The minimum direct gap is to be calculated, candidate by candidate, for 12 crystals of space group R3m that contain phosphorus until one matches 0.579 eV within 0.100 eV. All runs use PBE in Quantum ESPRESSO. The crystal structures were relaxed beforehand with PBEsol.

The mean atomic mass of each candidate is already known and listed below.

| candidate | mean atomic mass (u) |
|---|---|
| Ga3PO7 | 32 |
| AlBPN | 21 |
| Ga2AsP | 61 |
| Al4InP5 | 38 |
| Ga5In2P7 | 57 |
| Al2GaIn4P7 | 57 |
| GaAlP2 | 40 |
| Al7GaP8 | 32 |
| GaInP2 | 62 |
| Al2Ga5As6P | 63 |
| Sc3PO7 | 25 |
| AlIn6As2P5 | 73 |

Guided by earlier results for crystals of space group R3m that contain phosphorus, in which the minimum direct gap is mostly smaller where the mean atomic mass is higher, the search proceeds accordingly.

For Al7GaP8, the first candidate, the minimum direct gap comes out as 2.203 eV. Since the value lies above the target, we choose Ga5In2P7, a crystal with a higher mean atomic mass (57 u). It returns 1.007 eV. The last two results, joined by a straight line, point to a mean atomic mass of roughly 66 u. Al2Ga5As6P, with 63 u, is nearest among those left and returns 0.860 eV. The result exceeds the target. We turn to AlIn6As2P5, whose mean atomic mass is higher at 73 u, and obtain 0.406 eV. No remaining candidate has a mean atomic mass in the expected range of 63 u to 73 u, a range that follows from the results and the search rule together. The search therefore stops after four runs. The closest result is 0.406 eV, for AlIn6As2P5.